The aim is to find the biaxial strain in the (110) plane at which the maximum zone-centre phonon frequency without LO shift of SiGe (zinc blende) reaches 397.5 cm⁻¹, within 1.0 cm⁻¹. This is determined by calculations with PBEsol in GPAW 26.7.0. Calculations can be carried out only at the following settings: 0, +1.2, +2.4 and +3.6 %.

The search begins at 0 %, where the result is 409.5 cm⁻¹. At the limit of the range the value obtained was higher than required. The search therefore moves inward to +2.4 %, for which the calculation gives 399.7 cm⁻¹. The change was in the right direction but insufficient. Continuing to +3.6 % gives 394.7 cm⁻¹. No setting was found. The results for +2.4 % and +3.6 % enclose the target of 397.5 cm⁻¹ without either lying within the tolerance. A straight line between them meets the target at about +2.9 %. Of the two, +2.4 % gives the nearer value, 399.7 cm⁻¹.

A complete list of the runs, in the order in which they were made, is given in the table below.

| strain (%) | max. phonon at Γ, no LO shift (cm⁻¹) |
|---|---|
| 0 | 409.5 |
| 2.4 | 399.7 |
| 3.6 | 394.7 |